At which biaxial strain in the (0001) plane does the volume per atom of Ba2N (R-3m) come to 35.550 Å³, within 0.100 Å³? Calculations with PBEsol in CP2K answer this. You may choose from -2.4, -1.2, 0, +1.2 and +2.4 %, and no other settings are possible.

Starting at 0 %, the result is 34.846 Å³.

So far the result is too low, and it is known that stretching a crystal usually gives it more volume. The search therefore continues with +1.2 % and obtains 35.549 Å³. The target of 35.550 Å³ is now met within the tolerance, and the search is complete.